The aim is to find the biaxial strain in the (0001) plane at which Si7Ge (R3) has a volume per atom of 18.086 Å³, to within 0.010 Å³. Calculations were performed with PET-OMAD-S using UPET 0.3.1. The search is restricted to the computed settings, namely -1.5, -1, -0.5 and 0 %.

The search begins at 0 %, where the result is 18.261 Å³. As stretching a crystal usually gives it more volume, and the value obtained so far was too high, the search continued with -0.5 %. The result was 18.167 Å³. From the last two points, a linear estimate puts the target at roughly -0.93 %. The nearest setting is -1 %, where the result is 18.083 Å³. As the result falls within the tolerance, the search is complete.